Which crystal should we pick? The candidates are 12 crystals that contain phosphorus. The goal is an effective hole mass of 0.069 mₑ, within 0.008 mₑ. We compute the effective hole mass of each candidate separately, with PBE+D3(BJ) in SIESTA. The structures used here were not relaxed with the same method. They had been relaxed with PBEsol first. The table below lists the minimum direct gap for each candidate. These values come from earlier calculations.

| candidate | structure | minimum direct gap (eV) |
|---|---|---|
| AlGa2AsP2 | I-4m2 | 1.5 |
| GaIn4AsP4 | Cm | 0.6 |
| In2AsP | I-42d | 0.3 |
| Ga3SbAsP | Cm | 0.5 |
| Al4Ga4AsP7 | P3m1 | 1.3 |
| B5P4N | Cm | 1.2 |
| Al4Sb2AsP | R3m | 0.6 |
| AlIn2AsP2 | I-4m2 | 1.1 |
| AlB2AsP2 | I-4m2 | 0.7 |
| Al5As2P3 | Imm2 | 1.5 |
| GaAlP2 | Pmc2_1 | 1.6 |
| B3SbAsP | Cm | 1.1 |

We can use a trend seen in crystals that contain phosphorus. Those with a larger minimum direct gap mostly have a larger effective hole mass. We start with GaAlP2. The result is 0.354 mₑ. Above the target, so the next candidate should have a smaller minimum direct gap. Ga3SbAsP, at 0.5 eV, gives 0.099 mₑ. Draw a straight line through the last two results. It puts the target at a minimum direct gap of about 0.4 eV. Of the candidates left, In2AsP comes nearest, at 0.3 eV. It gives 0.065 mₑ. This crystal meets the target, 0.069 mₑ, and we stop after three runs.